### Identification of a crystal with a given density among crystals of space group C2

This entry searches 14 crystals of space group C2 for a density of 7.4 g/cm³, allowing a deviation of 0.2 g/cm³. Each candidate is calculated separately with PBEsol in VASP 6.6.1. The candidates, together with their known mean atomic mass, are as follows:

```
candidate     mean atomic mass (u)
SiGeS2O2                     32.81
AlGa3InAs5                   72.56
Zr2SiGeO8                    34.26
Zr2Hf2TaNbN6                 74.78
Mg3Zn2HgO6                   41.69
SiGeSn2Se4S4                 65.19
HfSi3O8                      32.56
MgZnFe2F10                   27.95
B5As2P3                      29.68
V2MnCuSe7                    70.29
LaY3Te4O4                    81.67
Si4Sn                        46.21
Mg2ZnCdW4O16                 50.74
Sn3CO8                       41.34
```

Within crystals of space group C2, earlier calculations show that a higher density mostly accompanies a higher mean atomic mass. Candidates are chosen with this in mind.

1. Sn3CO8 is calculated first and gives 5.5 g/cm³.
2. Since the value is too low, Mg2ZnCdW4O16 is calculated next, its mean atomic mass (50.74 u) being higher. The result is 7.4 g/cm³.

Its value lies within the tolerance, and this crystal is accordingly the one that was sought. The search required two runs.